Calculations with PBEsol in the unnamed plane-wave code are used to find the shear strain ε_xz at which TiO2 (rutile) attains an energy above the undeformed crystal of 0.6 meV/atom, to within 0.2 meV/atom. Calculations are available only at the settings +0.33, +0.67, +1, +1.33, +1.67 and +2 %.

The search begins at +1.33 %, where the result is 2.7 meV/atom. Physical reasoning fixes the next step. The present value is too high, and the energy rises as the crystal is deformed further, so the search continues with +0.33 %, giving 0.2 meV/atom. The target falls between the values obtained at +0.33 % and +1.33 %. A run at +1 %, which lies between these settings, yields 1.6 meV/atom. Since the results at +0.33 % and +1 % bracket the target, +0.67 % is chosen next. The run gives 0.7 meV/atom. This satisfies the tolerance, which concludes the search.